### Finding the biaxial strain in the (0001) plane that gives YAlO3 (R-3c) a chosen minimum direct gap

Our goal: tune the biaxial strain in the (0001) plane until the minimum direct gap of YAlO3 (R-3c) comes to 4.936 eV, to within 0.030 eV. Each run is a PBEsol calculation done in VASP 6.6.1. Keep in mind that runs are possible only at 0, +0.75, +1.5 and +2.25 %, and at no other setting.

At 0 %, our first calculation comes out at 5.080 eV.
Since the first run sat at one end of the range and its value was already too high, there is only one direction left to go. So we move to +0.75 %, which gives 4.992 eV.
From the last two runs, a linear estimate says about +1.23 %. We go to +1.5 %, as close as we can get, and the result is 4.858 eV.
We end up with +0.75 % and +1.5 %, two neighbouring settings whose results bracket 4.936 eV without either falling within the tolerance. The closer one is +0.75 %, at 4.992 eV. A straight line between them crosses the target at about +1.06 %.

Every run mentioned so far appears in the table below, earliest first.

| strain (%) | minimum direct gap (eV) |
|---|---|
| 0 | 5.080 |
| 0.75 | 4.992 |
| 1.5 | 4.858 |